## Matching a chosen ionisation energy among sheets that contain chlorine: a worked exercise

The task is to find, among 9 sheets that contain chlorine, a crystal with an ionisation energy of 7.13 eV, within 0.07 eV. The ionisation energy is computed for one candidate after another, using r2SCAN+D3(BJ) in GPAW 26.7.0. For each candidate, the mean nearest-neighbour distance is known from earlier work. We list them here.

```
candidate,form,mean nearest-neighbour distance (Å)
AlCl3,2 layers,2.323
YCl3,2 layers,2.639
Mg3ICl5,2 layers,2.542
BiClO,single layer,2.558
MgCl2,single layer,2.500
GaTeCl,single layer,2.336
CuCl2,2 layers,2.285
TiCl3,2 layers,2.417
CdCl2,2 layers,2.638
```

Earlier results give us a guide for sheets that contain chlorine. The mean nearest-neighbour distance and the ionisation energy mostly rise together in them. So a larger mean nearest-neighbour distance points to a higher ionisation energy. The search begins with YCl3, which gives 8.67 eV. The result exceeds the target. The next candidate should have a smaller mean nearest-neighbour distance. We take MgCl2, whose mean nearest-neighbour distance is 2.500 Å, and obtain 8.64 eV. That value is too high. A smaller mean nearest-neighbour distance should help, so we try CuCl2 (2.285 Å). The result is 7.14 eV. The value matches the target within the tolerance. This crystal is the one sought, found after three runs.